# Which pressure gives CsBr (zinc blende) the wanted volume per atom

This search finds the pressure that gives CsBr (zinc blende) a volume per atom of 32.28 Å³, within 1.00 Å³. Each run is an r2SCAN calculation in the unnamed code. The accessible settings are limited to -1, 0, 1.8, 4.2, 9, 18, 30, 45 and 60 GPa.

At 0 GPa, the first run yields 68.04 Å³. The value so far is too high. Since pressure lowers the volume per atom, the next run uses 18 GPa, which gives 37.51 Å³.

The last step went the right way but not far enough. The next run, further on at 30 GPa, gives 32.62 Å³. The value falls within the tolerance, and no further runs are needed.